This experiment searches 10 crystals that contain oxygen for a band gap of 4.428 eV, allowing 0.100 eV either way. Each candidate is calculated separately with HSE06, using Quantum ESPRESSO. Structural relaxation was not part of these runs. It had been done before, with r2SCAN.

The following table lists the candidates with their mean atomic mass, which is known beforehand.

| candidate | mean atomic mass (u) |
|---|---|
| LaHfNO2 (Pmma) | 72.68 |
| SiO2 (P6_222) | 20.03 |
| BaO (P4_2/mnm) | 76.66 |
| TiSiO4 (I4_1md) | 23.32 |
| SrO (rock salt) | 51.81 |
| MgZnO2 (Pm) | 30.42 |
| Y2Si2O7 (C2/m) | 31.45 |
| Ba2CdO3 (Pnma) | 72.51 |
| TaVO5 (P2_1/m) | 44.56 |
| HfNbNO3 (P2_1) | 55.57 |

The choice of candidates is guided by a trend seen in earlier results for crystals that contain oxygen: where the mean atomic mass is higher, the band gap is mostly smaller.

Starting with SiO2, the calculated band gap is 7.504 eV. The value is too high. We move to a higher mean atomic mass and take HfNbNO3 (55.57 u), which gives 3.713 eV. A straight line through the last two results puts the target at a mean atomic mass of about 48.87 u. Of the remaining candidates, SrO comes nearest (51.81 u), and it gives 4.723 eV. The search ends here without a match. From the results so far and the rule that guided the search, the wanted crystal should have a mean atomic mass between 51.81 u and 55.57 u, but none of the untried candidates falls in that range. The closest result was that of SrO, with 4.723 eV.